We look for the thickness of a film with (11-20) faces that brings the electron affinity of BeTe (wurtzite) to 1.24 eV (tolerance 0.04 eV), using PBE in GPAW 26.7.0. Runs are possible only at 4, 8, 12 and 16 Å.

The first try uses 12 Å and yields 1.96 eV. That is too high. One run does not show which way to go, so a second run follows at 8 Å. It gives 1.85 eV. The last step helped but did not go far enough. We push on to 4 Å, which gives 1.24 eV. With this result inside the tolerance, the search ends. It takes three runs in all.